In this exercise we look among 14 films with (110) faces for one with an ionisation energy of 4.796 eV, within 0.100 eV. The ionisation energy is calculated for one candidate at a time with LDA in CP2K 2026.2. The crystal structures used here had been relaxed beforehand with PBE.

Before starting, we gather the band gap of each candidate from earlier calculations in the following table.

```
candidate       crystal structure                    film  band gap (eV)
In2SbP(110)                     –  8 Å, Sb at the surface           0.53
ZnO(110)              zinc blende                   4.9 Å           1.51
GaCuSe2(110)                I-42d                   8.0 Å           0.92
ScAl2GaN4(110)               P4mm                  10.7 Å           0.91
SnSiO4(110)              I4_1/amd                   7.0 Å           1.46
TiO2(110)                       –  10 Å, O at the surface           1.22
YN(110)                 rock salt                   3.5 Å           0.90
K2NaCl3(110)               I4/mmm                  12.4 Å           4.54
CsTlICl(110)                 P4mm                   7.0 Å           3.20
LaOF(110)            half-Heusler                  10.2 Å           3.87
TiSnS4(110)                  Imma                   7.6 Å           0.51
ZrGeTe4(110)               Cmc2_1                   7.7 Å           0.39
InSb(110)             zinc blende                   7.0 Å           0.28
Y2Si2O7(110)                 C2/m                  16.3 Å           4.07
```

Since earlier results for films with (110) faces show that those with a larger band gap mostly have a higher ionisation energy, we let the band gap guide our choice.

1. The first candidate is ZrGeTe4(110), and the calculation gives 4.961 eV.
2. The result lies above the target. Following the rule of thumb, we pick a crystal whose band gap is smaller, namely InSb(110) (0.28 eV), and obtain 4.781 eV.

This is the crystal we wanted, found after two runs.